Our goal is a crystal with a maximum zone-centre phonon frequency without LO shift of 908.50 cm⁻¹, within 20.00 cm⁻¹, chosen from 8 crystals of three elements. The calculations use LDA in VASP, and we run them for one candidate at a time.

Before we start, it helps to look at the known mean atomic mass of each candidate, listed below.

| candidate | structure | mean atomic mass (u) |
|---|---|---|
| ZrHfSe4 | P-4m2 | 98 |
| GaAgO2 | P6_3/mmc | 52 |
| Li6CdCl8 | Fm-3m | 29 |
| SiGeO4 | I4_1md | 27 |
| In4AsP3 | Pmm2 | 78 |
| MgZnSe2 | R3m | 62 |
| VAlOs2 | Heusler | 115 |
| Ba2GeO4 | I4/mmm | 59 |

Among crystals of three elements, a higher mean atomic mass mostly goes together with a lower maximum zone-centre phonon frequency without LO shift, as earlier results show. This gives us a useful hint for choosing the next candidate.

First we take ZrHfSe4, for which the maximum zone-centre phonon frequency without LO shift is 234.54 cm⁻¹. Too low. So the next pick has a lower mean atomic mass. SiGeO4, with 27 u, gives 900.44 cm⁻¹. Because this result is within the tolerance, this crystal is the one we were looking for.